Using PET-OMAD-S in UPET 0.3.1, I looked for the share of Si replaced by Pb at which the volume per atom of Si3Ge4Sn (I-42m) equals 30.63 Å³ to within 0.40 Å³. Only the following settings could be computed: 0, 33.3, 66.7 and 100 %.

My first run, at 66.7 %, gives 27.88 Å³. That is too low, and one run does not tell me which way to go, so I tried 100 % next. It gives 30.89 Å³. That is close enough to the target of 30.63 Å³, so the search ends after two runs. If I interpolate between my runs, the value should be exactly 30.63 Å³ near 97.1 %.